Selecting one of the crystals that contain magnesium by its minimum direct gap

To find which of 10 crystals that contain magnesium has a minimum direct gap of 3.51 eV within 0.20 eV, candidates are calculated one at a time with HSE06 in VASP. The crystal structures had been relaxed with r2SCAN before these calculations. The candidates and their known mean atomic mass are as follows:

| candidate | structure | mean atomic mass (u) |
|---|---|---|
| MgTi2ZnO6 | C2/c | 28.14 |
| KMg2InS4 | I-42m | 41.35 |
| MgZnCd2S4 | R3m | 55.34 |
| Mg6CdO7 | I4/mmm | 26.45 |
| Mg3Hg2Te5 | I-4m2 | 111.21 |
| Mg2ZnCdS4 | P3m1 | 44.33 |
| CaMg3Se4 | Cm | 53.61 |
| MgTiSe3 | Cm | 61.82 |
| MgCN2 | R-3m | 16.08 |
| MgZn3Te4 | Amm2 | 91.36 |

Among crystals that contain magnesium, a higher mean atomic mass has mostly gone with a smaller minimum direct gap in earlier results, and the search uses this as a guide. The first candidate is MgZn3Te4, with a minimum direct gap of 2.15 eV. Too low, so MgTiSe3 is tried next, with a lower mean atomic mass of 61.82 u. Its result is 0.50 eV. Contrary to the rule of thumb, MgTiSe3 took the value further from the target. The mean atomic mass is evidently not the only factor, and the search goes on. Since the value is too low, the search turns to a lower mean atomic mass, choosing Mg6CdO7 (26.45 u). It gives 4.64 eV. By a linear estimate from the last two results, the target lies near a mean atomic mass of 36.10 u. The closest remaining candidate is KMg2InS4 (41.35 u), which gives 3.40 eV. This is the crystal the search was looking for, found after four runs.